At which biaxial strain in the plane normal to [001] does the volume per atom of TiS2 (CdI2 type) reach 17.38 Å³, within 0.30 Å³? Calculations with PBE+D3(BJ) in the unnamed code answer this. Runs are possible only at -4.76, -4.68, 0 and +4.75 %.

At +4.75 %, the first run gives 19.33 Å³.

The current value is too high. Physics tells us that stretching a crystal usually gives it more volume. This points to 0 %, which gives 18.00 Å³.

The value moved toward the target but did not reach it. A run further on, at −4.76 %, gives 16.69 Å³.

One result at −4.76 % and one at 0 % lie on either side of the target. So we run at −4.68 %. The result is 16.71 Å³.

The results for −4.68 % and 0 % bracket 17.38 Å³. Both miss the tolerance. We report 0 % as the closest, with 18.00 Å³. A straight line through the two results gives about −2.249 % for the target.